The task is to find, among 16 crystals that contain phosphorus, a crystal with a band gap of 1.01 eV, within 0.06 eV. Candidates are calculated one at a time with HSE06@PBE in GPAW. Structural relaxation preceded these calculations and was carried out with PBE. Each candidate is listed below with its mean atomic mass, which is already known.

```
candidate,structure,mean atomic mass (u)
Al4As3P,Cc,45
Ga2AsP,C2/m,61
Al6Sb3As2P,P31m,59
Li4Zn4AsP3,P-43m,38
Ga8AsP7,F-43m,53
LiMgP,P-62m,21
Mg2Cd2P2BrCl,C2,56
Al3InAs2P2,Fmm2,51
ZnSnAsP,I2_12_12_1,72
Ga2In3As2P3,Imm2,73
AlGa4P5,I-4,46
GaInAsP,P1,73
GaBPN,R3m,31
AlGa3As2P2,Fmm2,56
Al4Ga2Sb4AsP,P3m1,70
Al3GaInAs3P2,Cm,55
```

As a guide, earlier data on crystals that contain phosphorus show that the band gap is mostly smaller for those whose mean atomic mass is higher.

Candidate 1 is Mg2Cd2P2BrCl, and the result is 2.39 eV. Since the value exceeds the target, a crystal with a higher mean atomic mass is chosen next. This is GaInAsP, at 73 u, which gives 0.84 eV. Since the value falls short of the target, a crystal with a lower mean atomic mass is chosen next. This is Al4Ga2Sb4AsP, at 70 u, which gives 0.68 eV. The result for Al4Ga2Sb4AsP moved away from the target, contrary to the working rule, so the mean atomic mass does not determine the outcome alone. The search continues. Since the value falls short of the target, a crystal with a lower mean atomic mass is chosen next. This is Ga2AsP, at 61 u, which gives 1.04 eV. This crystal therefore meets the criterion, and the search stops after four runs.